Aim: find among 15 crystals that contain scandium one whose minimum direct gap is 4.5 eV, within 0.1 eV. Candidates are run one by one with LDA in VASP. Before these calculations, all structures were relaxed with PBE. Each candidate's mean atomic mass is already on hand and is given in the table below.

```
candidate   structure  mean atomic mass (u)
Sc2GaInN4       I-4m2                    41
Sc2InBN4        I-4m2                    34
ScGaO3           C2/m                    33
ScZn4InO7    P6_3/mmc                    41
Sc2Al3BN6          Cm                    22
Sc3AlGaN5         R3m                    30
Sc2InN3          C2/m                    41
Sc2P3H3O9      P6_3/m                    19
Sc4GeSnTe8       C222                    99
Y6ScGaN8         C2/m                    48
Sc2GeTe4        I-4m2                    96
ScInN2           R-3m                    47
Sc3AlIn2N6       C2/m                    40
La2ScAlO6      P4/mmm                    45
MgSc2PbO6       P-6m2                    42
```

As a guide: in earlier results for crystals that contain scandium, a higher mean atomic mass usually came with a smaller minimum direct gap. First up is ScGaO3, which gives 3.2 eV. That is too low, so a crystal with a lower mean atomic mass is next: Sc2P3H3O9, whose mean atomic mass is 19 u. It gives 4.6 eV. This crystal is the one sought, and the search ends.